# Finding a target formation energy among crystals that contain cadmium

revPBE calculations in SIESTA are used to find, among 12 crystals that contain cadmium, one with a formation energy of -1.28 eV/atom. A result within 0.06 eV/atom counts as a match. Candidates are calculated one by one. The table lists the volume per atom of each candidate, taken from earlier calculations.

```
candidate          volume per atom (Å³)
Mg3Cd2Te3Se2 (Cm)                 33.08
Mg3CdO4 (Pm-3m)                   11.28
Zn2CdPb (F-43m)                   22.88
Mg3ZnCd2O6 (C2/m)                 11.43
Mg2Cd2TeSe3 (Cm)                  31.45
CdSnSeS (Pmm2)                    33.56
CdSi2SnO7 (C2)                    12.65
Cd3HgO4 (Pm-3m)                   14.30
ZnCd5O6 (C2/m)                    13.37
ZnCd4O5 (I4/m)                    13.25
Cd4Pb2TeS5 (P3m1)                 31.02
MgZnCd4O6 (Cm)                    12.72
```

Within crystals that contain cadmium, the formation energy is mostly higher where the volume per atom is larger. Earlier results show this trend. It guides which candidate comes next. Starting with ZnCd5O6 gives -1.00 eV/atom. Too high. Mg3CdO4 is chosen next for its smaller volume per atom of 11.28 Å³. The result is -2.21 eV/atom. The last two points, joined by a straight line, reach the target near a volume per atom of 12.89 Å³. MgZnCd4O6 is the nearest candidate left (12.72 Å³). It gives -1.25 eV/atom. That is close enough to -1.28 eV/atom. This crystal is the one looked for.